The question was at which biaxial strain in the (001) plane the volume per atom of NiPtGe2 (Pmc2_1) would come to 15.009 Å³, with a tolerance of 0.010 Å³. Calculations with PBE in VASP 6.6.1 were used to answer it. Calculations were possible only at -2.4, -1.6, -0.8 and 0 %, so the search was restricted to these settings.

Starting at -1.6 %, the calculation returned 15.098 Å³. The result was too high, and it is known that stretching a crystal usually gives it more volume. The search therefore moved to -2.4 %, which gave 15.005 Å³. With this result inside the tolerance, the search was complete after two runs.